### Searching crystals that contain indium for a target minimum direct gap

Question: which of 10 crystals that contain indium reaches a minimum direct gap of 2.5 eV, within 0.1 eV? Candidates are taken one by one and calculated with WC in SIESTA 5.4.2.

Earlier calculations give the following values of volume per atom for the candidates.

| candidate | structure | volume per atom (Å³) |
|---|---|---|
| ScGa2InSe6 | R3 | 23.36 |
| AlGaIn2O6 | P-6m2 | 11.39 |
| Zn2Al3InO8 | R-3m | 10.39 |
| Y3InN4 | R-3m | 13.98 |
| Sc5In2N7 | R-3m | 11.68 |
| GaInO3 | P6_3/mmc | 11.79 |
| MgIn2S4 | spinel | 22.73 |
| In2CdO4 | spinel | 14.16 |
| GaInP2 | P-4m2 | 23.11 |
| InAgO2 | P6_3/mmc | 14.93 |

In previous results for crystals that contain indium, the minimum direct gap is mostly smaller when the volume per atom is larger. That trend guides which candidate to try.

1. First calculated: ScGa2InSe6, giving 0.5 eV.
2. That is below the target, so the next candidate has a smaller volume per atom: Zn2Al3InO8, at 10.39 Å³. It gives 2.9 eV.
3. Through the last two results a straight line suggests a volume per atom near 12.55 Å³. GaInO3, at 11.79 Å³, is the nearest of the remaining candidates and gives 1.5 eV.
4. From the last two results, a straight line meets the target at a volume per atom of roughly 10.79 Å³. Among those left, AlGaIn2O6 is nearest with 11.39 Å³, and its result is 2.0 eV.

Summary after four runs: the wanted crystal should have a volume per atom somewhere between 10.39 Å³ and 11.39 Å³, going by the results and the rule behind the search. The untried candidates all lie outside this range, so the search ends here. The closest value obtained was 2.9 eV, for Zn2Al3InO8.